**Finding the number of layers that gives MoSe2 (P6_3/mmc) the wanted electron affinity**

Let's find which number of layers brings the electron affinity of MoSe2 (P6_3/mmc) to 3.72 eV, within 0.01 eV. The calculations use HSE06@PBE in GPAW 26.7.0. One thing to keep in mind: the structures were relaxed beforehand with a different method, r2SCAN+D3(BJ). The set of possible runs is limited to 1, 2, 3 and 5 layers.

The first run, at 3 layers, gives 3.66 eV. That's too low, but one run doesn't tell us which way to go, so we try 2 layers next. It gives 3.57 eV. We moved away from the target, so the next run is on the other side, at 5 layers, giving 3.72 eV. This is close enough to the target of 3.72 eV, and we can stop.

To keep track, the table below lists every run so far in the order it was carried out.

```
layers  electron affinity (eV)
3                         3.66
2                         3.57
5                         3.72
```